At what share of Ge replaced by Si does the refractive index of GeO2 (P4_12_12) reach 1.696, to within 0.010? We answer this with calculations using PBE in VASP 6.6.1. Only the settings 0, 25, 50, 75 and 100 % can be computed. Intermediate values are not available.

The first run, at 50 %, gives 1.592. We are below the target, but with only one point we cannot say which way to move. A run at 25 % gives 1.646. A straight line through the last two runs reaches the target at about 2 %. The nearest available setting is 0 %, which gives 1.702. We are within the tolerance, so the search is complete.